There are 13 crystals of space group Cm that contain selenium to choose from. The target is an effective hole mass of 0.292 mₑ, with a tolerance of 0.020 mₑ. The candidates are calculated one after another with r2SCAN in VASP.

Earlier calculations provide the band gap of all candidates. These values are listed below.

\begin{tabular}{lr}
\hline
candidate & band gap (eV) \\
\hline
Zn4Cd2Te2SeS3 & 0.8 \\
Mg5CdSe4S2 & 3.1 \\
MgZn2CdSeS3 & 2.3 \\
Zn5HgSe2S4 & 1.4 \\
Zn3Cd2SeS4 & 1.9 \\
K2Na2H4SeS3 & 3.5 \\
K2Na2H4Se3S & 3.1 \\
Zn4Cd2Se3S3 & 1.6 \\
Mg2ZnCd2Se2S3 & 2.1 \\
Tl3AsSe2S & 1.0 \\
Ge4Sn3Te6Se & 0.4 \\
NaLiTaNbSe6 & 1.1 \\
MgCd3HgSe5 & 0.9 \\
\hline
\end{tabular}

We use a trend to guide the search. For crystals of space group Cm that contain selenium, earlier results link a larger band gap to a larger effective hole mass in most cases.

The first candidate is Mg5CdSe4S2. Its effective hole mass comes out as 0.634 mₑ. This is too high. The next choice is Zn4Cd2Se3S3, which has a smaller band gap of 1.6 eV. Its result is 0.342 mₑ. A straight line through the last two results puts the target at a band gap of about 1.3 eV. Of the remaining candidates, Zn5HgSe2S4 comes nearest, with 1.4 eV. It gives 0.442 mₑ. With Zn5HgSe2S4, the search moved in the wrong direction. This goes against the rule of thumb. Other things besides the band gap must matter. The next step follows. Since the value is too high, the search moves to a smaller band gap. The next candidate is Zn4Cd2Te2SeS3, with 0.8 eV. It gives 0.300 mₑ. This crystal meets the target. No further candidates need to be checked.